## Finding the biaxial strain in the (0001) plane that gives AlGaInP3 (P3m1) a chosen strain normal to the plane

The biaxial strain in the (0001) plane is adjusted until the strain normal to the plane of AlGaInP3 (P3m1) lies within 0.1 % of 0.6 %. Each run uses PET-OMat-S as implemented in UPET. Each calculation must use one of the settings -2, -1, +1 and +2 %. Settings outside this list are not available.

Starting at +1 %, the calculation returns -0.5 %. The last result was too low. The correction follows from the fact that a crystal that is stretched in a plane usually gets thinner across it. The next run was made at -2 %. This gave 1.0 %.

A linear estimate from the last two results points to about -1.2 %. The run at -1 %, the closest available setting, gives 0.5 %. This result lies within the tolerance, so the search ends here.